## Finding a wanted band gap among crystals that contain sulfur

Using VASP with RPBE+U, we go through 9 crystals that contain sulfur, one at a time, to find a band gap of 2.1 eV within 0.1 eV. All calculations start from structures relaxed earlier with PBE. The table below gives the known mean atomic mass of each candidate.

```
candidate         mean atomic mass (u)
LaGd3S6 (P3m1)                      80
ZnS (R3m)                           49
Zn3Se2S (P6_3mc)                    64
KNaH2S2 (Pccm)                      21
KMnS2 (C2/c)                        40
CdS (R3m)                           72
NaCuH2S2 (Pccm)                     25
NaLiH2S2 (Pccm)                     16
MgS (R3m)                           28
```

Earlier results give us a hint for crystals that contain sulfur. Those whose mean atomic mass is higher mostly have a band gap that is smaller, so we pick candidates with that in mind.

We start with CdS, whose band gap comes out as 1.2 eV. Too low. We move to ZnS, whose mean atomic mass is lower at 49 u, and get 2.7 eV. Drawing a straight line through the two latest results suggests a mean atomic mass of about 58 u. The closest remaining candidate is Zn3Se2S (64 u), which gives 1.9 eV. This search ends without a hit. The guiding rule, together with the three runs made, suggests a mean atomic mass somewhere from 49 u to 64 u, yet every candidate left to try sits outside that range. The nearest value came from Zn3Se2S, at 1.9 eV.